To identify which of 11 crystals that contain molybdenum has a volume per atom of 14.5 Å³ within 0.4 Å³, we calculate the candidates one at a time with LDA in VASP. We list the known mean atomic mass of all candidates below.

```
candidate          mean atomic mass (u)
Ti4MoN5 (P-6m2)                   35.75
PtMoTe2S2 (P-6m2)                101.73
RhIrWMo (Pmmm)                   143.73
NbMo2 (I4/mmm)                    94.94
AlMoN2 (P3m1)                     37.74
Al3Mo (I4/mmm)                    44.22
WMoTe2Se2 (P3m1)                 115.49
TiMoN2 (P-3m1)                    42.96
Re3MoO12 (Cmmm)                   52.91
Ni4Mo (I4/m)                      66.14
Mn5Mo3 (P4/mmm)                   70.32
```

Among crystals that contain molybdenum, a higher mean atomic mass mostly goes with a larger volume per atom in earlier results. We use this trend to choose the next candidate.

Starting with Ti4MoN5, we find a volume per atom of 9.4 Å³.

Since the result is too low, the next candidate has a higher mean atomic mass. For Ni4Mo (66.14 u), we obtain 10.9 Å³.

A linear estimate from the last two points suggests a mean atomic mass near 139.08 u. The closest remaining candidate is RhIrWMo, at 143.73 u, giving 14.3 Å³.

The result identifies this crystal as the one sought.